At which strain along [11-20] under uniaxial stress does the band gap of ScZnGaO4 (R3m) reach 2.149 eV, within 0.008 eV? This section answers the question with PBE calculations in CP2K 2026.2. The set of allowed settings is limited to -4.5, -3, -1.5 and 0 %.

At 0 %, the first run gives a value of 2.250 eV.

The first run used a setting at one end of the range, and its value came out too high. Only settings on one side remain, so the next run uses -3 %. It gives 2.147 eV.

With this result close enough to 2.149 eV, the search ends after two runs.